The share of Zn replaced by Cd giving a lattice parameter a of 4.273 Å ± 0.020 Å for ZnO (rock salt) is sought. Runs are made with PBEsol in the unnamed code. No settings other than 0, 25, 50, 75 and 100 % can be run.

Run 1, at 25 %: 4.402 Å. This is too high. The direction is not known from one run, so a second run is made at 50 %. It gives 4.514 Å. Moving the other way, to 0 %, a value of 4.265 Å is obtained. The result lies within the tolerance of the target, so the search was ended after three runs. The interpolated setting for 4.273 Å is about 1.5 %.

All runs described above are listed below in the order in which they were carried out.

```
share replaced (%)  a (Å)
25                  4.402
50                  4.514
0                   4.265
```